### The strain along the line at right angles to a shortest lattice vector under uniaxial stress required for a chosen band gap in BiSb3Te5Se (single layer)

We wish to determine the strain along the line at right angles to a shortest lattice vector under uniaxial stress for which BiSb3Te5Se (single layer) has a band gap of 0.55 eV, allowing a tolerance of 0.02 eV. Each trial is a calculation with PBEsol, carried out in VASP 6.6.1. Calculations are available only at the following settings: 0, +1, +2 and +4 %.

A first calculation at 0 % gives a value of 0.70 eV.

The first run was made at the extreme setting, and the value obtained is too high. Only settings on one side remain, so +2 % is taken next. It gives 0.55 eV. This meets the target: at +2 % the value is 0.55 eV, which agrees with 0.55 eV within the tolerance. In all, two runs were needed.